### Finding the biaxial strain in the (0001) plane that gives AlPO4 (P6_3mc) a chosen strain normal to the plane

We want to know at which biaxial strain in the (0001) plane the strain normal to the plane of AlPO4 (P6_3mc) comes to -1.0 %, allowing a deviation of 0.2 %. Calculations with PBE+D4 in CP2K give the answer. You may choose only among -2.4, -1.2, +1.2 and +2.4 %, since no other settings can be run.

A first calculation at -1.2 % yields 1.0 %.

To correct a value that is too high, we use the fact that a crystal that is stretched in a plane usually gets thinner across it. This leads to +1.2 %, and the run gives -1.0 %. This meets the tolerance, and the search finishes.